The aim is to find the pressure at which Ca2Ni6P5 (I4/mmm) has a lattice parameter c of 23.3271 Å, to within 0.0100 Å. Each run uses PBEsol in VASP 6.6.1. No setting other than 0, 2, 4 and 6 GPa is available for a run.

The first run, at 2 GPa, gives 23.5051 Å. It is established that pressure usually shortens the lattice parameters. With the value so far too high, the search continues at 4 GPa. The result is 23.4135 Å. A linear estimate from the last two results puts the target near 5.9 GPa. The closest setting available, 6 GPa, gives 23.3319 Å. This is within the tolerance, and the search ends.